Dependence of the static permittivity of ZnCd2S3 (I-4m2) on the share of Cd replaced by Mg

The aim is to find the share of Cd replaced by Mg at which the static permittivity of ZnCd2S3 (I-4m2) reaches 7.94, within 0.08. Calculations with PBEsol in VASP 6.6.1 are used to answer this. Calculations are available only at the settings 25, 50, 75 and 100 %.

The search begins at 100 %, where the result is 7.44. The result of the first run, made at an end of the range, is too low. Only settings on one side are left, and 50 % comes next, giving 8.41. From the last two runs, a linear estimate puts the target at roughly 74 %. At 75 %, the nearest setting available, the result is 7.89. That result is within the tolerance, and the search is complete after three runs.